Screening crystals of space group P4/mmm that contain platinum for a target value of the density

Using PBEsol in VASP, the density is calculated for one candidate after another, in order to find which of 9 crystals of space group P4/mmm that contain platinum reaches 8.05 g/cm³ within 0.30 g/cm³.

The table below lists the mean atomic mass of each candidate, which is already known.

```
candidate,mean atomic mass (u)
Cu9Pt2Rh,89
FeNi6Pt,75
FeNi2Pt,92
ZnCd2Pt,121
PtW,189
Al5Ni4Pt,56
Co6PdPt,82
Al4Ni3Pt,60
CoNiPt2,127
```

The choice is guided by earlier results for crystals of space group P4/mmm that contain platinum: where the mean atomic mass is higher, the density is mostly higher as well. For FeNi6Pt, the first candidate, the calculation gives 11.24 g/cm³. As the value exceeds the target, the next candidate should have a lower mean atomic mass. This is Al5Ni4Pt, at 56 u, which gives 7.66 g/cm³. The last two results suggest, by a linear estimate, a mean atomic mass of about 58 u. Al4Ni3Pt is closest among those left, at 60 u. It yields 8.03 g/cm³. This lies within the tolerance, and the crystal is accordingly the one sought.